The aim is to establish, by PBEsol calculations in Quantum ESPRESSO, the biaxial strain in the (0001) plane at which the density of AlInAsP (R3m) equals 4.15 g/cm³ to within 0.01 g/cm³. For this study, calculations are possible at 0, +1, +2 and +3 % and at no other setting.

Starting at 0 %, the value obtained is 4.27 g/cm³. Because stretching a crystal usually lowers its density, a value that is too high points towards +2 %. That setting is run next and yields 4.15 g/cm³. This is within tolerance of the target, so the search ends after two runs.